This page records a search for the pressure that brings the minimum direct gap of ScAl2BiO6 (I-42m) to 2.604 eV (tolerance 0.007 eV), using PBEsol as implemented in GPAW 26.7.0. Results can be obtained at 0, 4, 8 and 16 GPa, but not at intermediate or further settings.

Starting at 8 GPa, the calculation returns 2.690 eV.
This is above the target. Since a single run does not show which direction to take, a second run is made at 0 GPa, giving 2.603 eV.
This value meets the target within the tolerance, and the search is therefore complete.